We are looking for a crystal among 12 crystals of four elements whose Young's modulus is 73.77 GPa to within 8.00 GPa. The Young's modulus is calculated for one candidate after another, using PET-OMAD-S in UPET 0.3.1. We begin with what earlier calculations tell us: the volume per atom of every candidate, shown in the table below.

| candidate | structure | volume per atom (Å³) |
|---|---|---|
| LiVCu2S4 | P-42m | 20.74 |
| Al5SbAsP3 | R3m | 22.44 |
| HfVSiGe | Pmm2 | 15.56 |
| AlGa7Sb2As6 | R3 | 22.10 |
| Ga2Tl2Te3Se | Cmmm | 28.51 |
| AlInBSb3 | Imm2 | 26.57 |
| Al4Ga4P7N | Cm | 18.95 |
| ZrAlWC | P-6m2 | 14.66 |
| Mg6Te3Se2S | P-62m | 22.53 |
| Zn5HgSe2S4 | Cm | 21.14 |
| YScInN3 | Cmcm | 12.74 |
| ScGaIn2N4 | R-3m | 11.43 |

For crystals of four elements, earlier results show that the volume per atom and the Young's modulus mostly move in opposite directions, so that a larger volume per atom goes with a lower Young's modulus. We used this trend to pick the next candidate.

The calculation for HfVSiGe, the first candidate, gives 117.94 GPa. That is too high. The next candidate should have a larger volume per atom, so we choose Al4Ga4P7N, with 18.95 Å³, and obtain 115.50 GPa. That lies above the target, so we move to Zn5HgSe2S4, which has a larger volume per atom of 21.14 Å³. The calculation gives 74.38 GPa. This is the crystal we were looking for, so the search ends here after three runs.